The search covers 11 crystals that contain palladium. Maximum atomic spin moment is calculated successively with PBEsol in FLEUR MaX-R8.1 until a value within 0.080 μB of 0.788 μB is found. The density of states near the Fermi level of each candidate is known from earlier calculations:

| candidate | structure | DOS within 0.2 eV of the Fermi level (states/eV per atom) |
|---|---|---|
| Co3Pd | P4/mmm | 1.137 |
| FeCo2Pd2 | R3m | 0.970 |
| CoPd | P4/mmm | 1.213 |
| Fe3Pd2 | I4/mmm | 0.754 |
| Fe5Co2Ni2Pd | P4/mmm | 1.104 |
| Co2NiPd | P4/mmm | 1.289 |
| Ni2PdPt | C2/m | 1.490 |
| Co6PdRu | Pmm2 | 1.115 |
| FeNiPdRh | Pmmm | 0.803 |
| CoPd | Cmmm | 0.976 |
| Ni3Pd2Pt3 | P4mm | 1.572 |

Earlier results for crystals that contain palladium show that those with a higher density of states near the Fermi level mostly have a smaller maximum atomic spin moment. This guides the choice of candidates.

1. The search starts with CoPd (Cmmm), which gives 1.935 μB.
2. The value is too high. Co2NiPd, whose density of states near the Fermi level is higher at 1.289 states/eV per atom, is calculated next and gives 1.771 μB.
3. Too high. Next candidate with a higher density of states near the Fermi level: Ni3Pd2Pt3 (1.572 states/eV per atom), result 0.808 μB.

With 0.808 μB, Ni3Pd2Pt3 meets the target of 0.788 μB after three runs.